We want the mean nearest-neighbour distance of ZrTiO4 (Pmma) to be 1.9777 Å, within 0.0005 Å, and vary the strain along [010] under uniaxial stress to get there. The calculations use PBEsol in VASP 6.6.1. Only the following settings can be run: -1.5, -0.75, 0, +0.75 and +1.5 %.

A first calculation at +1.5 % gives 1.9867 Å.

The value so far is too high. Since stretching a crystal usually moves its atoms apart, the next setting should lie on the side that corrects this, so the next run uses +0.75 %. It gives 1.9848 Å.

A linear estimate through the two latest runs points to about -2.05 %. Taking the nearest setting, -1.5 %, we obtain 1.9764 Å.

The target lies between the results at -1.5 % and +0.75 %, so the next run is at 0 %, between them. It gives 1.9817 Å.

The runs at -1.5 % and 0 % lie on either side of the target. We choose -0.75 % between them and obtain 1.9788 Å.

Settings -1.5 % and -0.75 % are neighbours, and their results bracket 1.9777 Å. Neither is close enough. The nearest result comes from -0.75 % (1.9788 Å). Linear interpolation puts the target near -1.09 %.